Target: a minimum direct gap of 2.1 eV, within 0.1 eV. Candidates: 12 crystals that contain nitrogen. Each is calculated in turn with PW91 in PySCF. The calculations used structures relaxed earlier with PBEsol. The mean atomic mass is available for all candidates. The table shows it.

| candidate | mean atomic mass (u) |
|---|---|
| Zn2NCl (P-4m2) | 45.1 |
| Sc2GaN3 (P-3m1) | 33.6 |
| GaAlN2 (P-4m2) | 31.2 |
| ScInN2 (P3m1) | 46.9 |
| GaAl3N4 (Pm) | 25.8 |
| La2I2NCl (P-4m2) | 96.8 |
| YAl2GaN4 (P-42m) | 33.6 |
| GaN (wurtzite) | 41.9 |
| Ga3AlN4 (P3m1) | 36.5 |
| AlB3N4 (P-43m) | 14.4 |
| BN (wurtzite) | 12.4 |
| Si3N4 (P6_3/m) | 20.0 |

Earlier results cover crystals that contain nitrogen. Within this group, the minimum direct gap is mostly smaller when the mean atomic mass is higher. This trend guides the next choice. First, AlB3N4 is tried. Its minimum direct gap is 3.7 eV. The last result is too high. A crystal with a higher mean atomic mass is next. This is GaAlN2, with a mean atomic mass of 31.2 u. It gives 2.8 eV. A linear estimate from the last two results gives a mean atomic mass of about 44.3 u. The closest remaining candidate is Zn2NCl, with 45.1 u. Its result is 0.7 eV. By a straight line through the last two points, the target needs a mean atomic mass of about 35.8 u. Of the remaining crystals, Ga3AlN4 is closest with 36.5 u. It yields 2.2 eV. The tolerance is met. This crystal is the result of the search.